This search looked for an elastic constant C44 of 271 GPa, within 10 GPa, among 10 crystals of space group P6/mmm. The elastic constant C44 was computed candidate by candidate with PBEsol in VASP.

Values of mean nearest-neighbour distance for all candidates were available from earlier calculations and are tabulated below.

| candidate | mean nearest-neighbour distance (Å) |
|---|---|
| Hf3TaB8 | 2.02 |
| Li2Pt | 2.48 |
| ScHf3B8 | 2.04 |
| YB2 | 2.16 |
| YRu3B2 | 2.31 |
| NaCu2 | 2.55 |
| YZr3B8 | 2.06 |
| YH2Cl | 2.30 |
| SrHfCu10 | 2.52 |
| In2Ni3Sn | 2.60 |

Among crystals of space group P6/mmm, a larger mean nearest-neighbour distance had mostly gone with a lower elastic constant C44 in earlier results. The search used this as a guide, within crystals of space group P6/mmm only.

1. Candidate 1, SrHfCu10, gave an elastic constant C44 of 45 GPa.
2. Too low. A smaller mean nearest-neighbour distance was sought, and YZr3B8, at 2.06 Å, gave 245 GPa.
3. Below target, so the search moved to a smaller mean nearest-neighbour distance: Hf3TaB8 (2.02 Å) gave 271 GPa.

The match was found here, after three runs.